The target is a defect formation energy of 3.68 eV, within 0.08 eV. The candidates are 10 indium vacancies. Each run uses PET-OMat-S+D3(BJ) in UPET 0.3.1 on one candidate.

Previous calculations provide the maximum shift of a host atom of all candidates. The table below lists them.

```json
[
  {"candidate": "Sc2AlIn2N5", "crystal structure": "R3m", "defect": "In vacancy (site 2 of 2), cell of 39 atoms", "max. shift of a host atom (Å)": 0.1},
  {"candidate": "AlGaInP3", "crystal structure": "Imm2", "defect": "In vacancy, cell of 29 atoms", "max. shift of a host atom (Å)": 0.5},
  {"candidate": "AlGa2InAs4", "crystal structure": "R3m", "defect": "In vacancy, cell of 31 atoms", "max. shift of a host atom (Å)": 0.5},
  {"candidate": "GaIn3N4", "crystal structure": "P3m1", "defect": "In vacancy (site 1 of 3), cell of 31 atoms", "max. shift of a host atom (Å)": 0.2},
  {"candidate": "Ga2InAsP2", "crystal structure": "Cm", "defect": "In vacancy, cell of 35 atoms", "max. shift of a host atom (Å)": 0.4},
  {"candidate": "GaInSe2", "crystal structure": "R3m", "defect": "In vacancy, cell of 27 atoms", "max. shift of a host atom (Å)": 0.8},
  {"candidate": "In5Sb3As2", "crystal structure": "R3m", "defect": "In vacancy (site 5 of 5), cell of 29 atoms", "max. shift of a host atom (Å)": 2.3},
  {"candidate": "YSc2InN4", "crystal structure": "I-4m2", "defect": "In vacancy, cell of 31 atoms", "max. shift of a host atom (Å)": 0.1},
  {"candidate": "AlInSbP", "crystal structure": "R3m", "defect": "In vacancy, cell of 27 atoms", "max. shift of a host atom (Å)": 0.5},
  {"candidate": "InCuSn2P4", "crystal structure": "I-4", "defect": "In vacancy, cell of 31 atoms", "max. shift of a host atom (Å)": 0.4}
]
```

Within indium vacancies, the defect formation energy is mostly lower where the maximum shift of a host atom is larger. This rule from earlier results directs the search. The search starts with the In vacancy in GaInSe2. The result is 2.82 eV. The result is too low. So the search turns to a smaller maximum shift of a host atom. The choice is the In vacancy in Ga2InAsP2, at 0.4 Å. Its result is 3.64 eV. The tolerance is met. The search ends after two runs.